**Target lattice parameter c of GeSb2Se4 (I-4m2): scan over pressure**

The question was at which pressure the lattice parameter c of GeSb2Se4 (I-4m2) would come to 11.182 Å, with a tolerance of 0.006 Å. Calculations with r2SCAN in the unnamed code were used to answer it. Calculations were possible only at 0, 0.5, 1 and 1.5 GPa, so the search was restricted to these settings.

The first run, at 0 GPa, gave 11.262 Å. The result was too high, and it is known that pressure usually shortens the lattice parameters. The search therefore moved to 1 GPa, which gave 11.186 Å. That result was close enough to 11.182 Å, so the search stopped after two runs.